Task: among 12 crystals of space group Pc that contain oxygen, find one with a density of 4.3 g/cm³, within 0.1 g/cm³. The density is calculated one candidate at a time with PBEsol in VASP.

Each candidate comes with a known mean atomic mass, as follows:

```
candidate   mean atomic mass (u)
ScTaO4                      48.3
ZnAg2SiSO3                  48.7
AlGaCu2O4                   36.0
ZrWO4                       56.5
TaAlO4                      45.3
ZrSnO4                      45.7
HfWO4                       71.1
MgZnO2                      30.4
ZrNbO4                      41.4
VWO4                        49.8
HfGeO4                      52.5
TiWO4                       49.3
```

In earlier results on crystals of space group Pc that contain oxygen, mean atomic masses and densities mostly rise together: a higher mean atomic mass, a higher density. That guides the choice.

1. First up: VWO4. Result: 8.0 g/cm³.
2. Too high. A crystal with a lower mean atomic mass comes next: MgZnO2, at 30.4 u. It gives 4.3 g/cm³.

Done in two runs: this crystal is the one that was looked for.